Search over biaxial strain in the (10-10) plane for a prescribed volume per atom of Cd3SeS2 (P-3m1)

Calculations with PBEsol in Quantum ESPRESSO are carried out at several settings of biaxial strain in the (10-10) plane in order to determine where the volume per atom of Cd3SeS2 (P-3m1) reaches 20.92 Å³, within 0.02 Å³. Runs can be carried out at 0, +0.5, +1 and +1.5 % only.

The search begins at 0 %, where the result is 20.62 Å³.

At this stage the result is too low. It is known that stretching a crystal usually gives it more volume. The search therefore moves to +1 %, where the calculated value is 20.82 Å³.

Fitting a straight line to the two most recent runs gives an estimate of about +1.50 %. The nearest setting that can be used is +1.5 %, where the result is 20.93 Å³.

As this lies within the tolerance, the search terminates here.